The aim is to identify, among 10 crystals that contain indium, one whose minimum direct gap equals 1.00 eV within 0.08 eV. Each candidate is calculated separately in VASP 6.6.1 using r2SCAN. The mean atomic mass of each candidate is already known and is listed below.

| candidate | structure | mean atomic mass (u) |
|---|---|---|
| Zn2Al3InO8 | R-3m | 32 |
| LiInS2 | R-3m | 46 |
| K2InBO4 | F-43m | 33 |
| KHf2InO6 | P4/mmm | 61 |
| GaIn3N4 | P-4m2 | 59 |
| Sc4AlInN6 | C2/m | 34 |
| AlIn3B2N6 | Cm | 40 |
| In7As2P5 | C2 | 79 |
| AlInAs2 | R3m | 73 |
| Y4InN5 | R-3m | 54 |

Earlier results for crystals that contain indium show that those with a higher mean atomic mass mostly have a smaller minimum direct gap. This trend guides the choice of the next candidate.

The first candidate is Zn2Al3InO8, whose minimum direct gap comes out as 3.62 eV.

Too high, so AlInAs2 is tried next, with a higher mean atomic mass of 73 u. Its result is 1.06 eV.

This is close enough to the target of 1.00 eV, and the search concludes with this crystal after two runs.